### Finding the biaxial strain in the (100) plane that gives TiSi2GeO8 (Immm) the wanted in-plane stress

The goal is an in-plane stress of −8.798 GPa for TiSi2GeO8 (Immm), with a tolerance of 0.800 GPa, and the setting we vary is the biaxial strain in the (100) plane. Each run is a MACE-MPA-0 calculation in MACE. Runs exist for -2, -1, +1 and +2 %. Those are the only settings we can pick from.

Starting at −1 %, the result is −4.452 GPa. The value so far is too high. We know that more stretching needs more tensile stress, so the next setting should lie on the side that corrects this. That points to −2 %, which gives −9.280 GPa. So the result falls within the tolerance, and the search is finished after two runs. If we interpolate between the runs, exactly −8.798 GPa would come at about −1.90 %.